This entry determines the biaxial strain in the (001) plane at which Ge (diamond) attains an in-plane stress of 1.69 GPa, within a tolerance of 0.20 GPa. The calculations use PBEsol and were run in Quantum ESPRESSO 7.5. Only the settings -1.5, -0.75, +0.75 and +1.5 % are accessible to calculation.

The initial run is made at -1.5 %. It gives -2.01 GPa. The next run uses -0.75 % and gives -0.97 GPa. This setting was chosen because the value so far was too low, and more stretching needs more tensile stress. On a linear estimate from the preceding two runs, the target should be met near +1.17 %. The next run is at +1.5 %, the nearest setting available, and gives 1.75 GPa. It agrees with the target of 1.69 GPa within the tolerance, which concludes the search.